The target is a mean nearest-neighbour distance of 2.486 Å for WMoS4 (single layer), with a tolerance of 0.006 Å. The share of S replaced by Se is varied, and each setting is calculated with MACE-MPA-0 in MACE 0.3.16. Only the values 0, 25, 50, 75 and 100 % can be sampled in the calculations.

The starting point is 50 %. It gives 2.456 Å. The value is too low. A second run, at 75 %, is needed to see which way to go. It gives 2.488 Å. This value is close enough to the target. The search is complete after two runs. By interpolation, the value would be exactly 2.486 Å at about 73.4 %.